The strain along [010] under uniaxial stress at which the mean nearest-neighbour distance of Nb2PtIrMo4 (Pm) reaches 2.569 Å, within 0.001 Å, is sought by calculations with PW91 in SIESTA 5.4.2. The available settings are limited to -1.6, -0.8, 0, +0.8 and +1.6 %.

The first run, at 0 %, gives 2.580 Å. The value obtained so far is too high. Since stretching a crystal usually moves its atoms apart, -0.8 % was run next, and 2.575 Å was obtained. From a straight line through the two most recent results, the target is expected near -1.76 %. At -1.6 %, the closest available setting, 2.569 Å is obtained. The target of 2.569 Å is thereby met within the tolerance. No further runs are needed.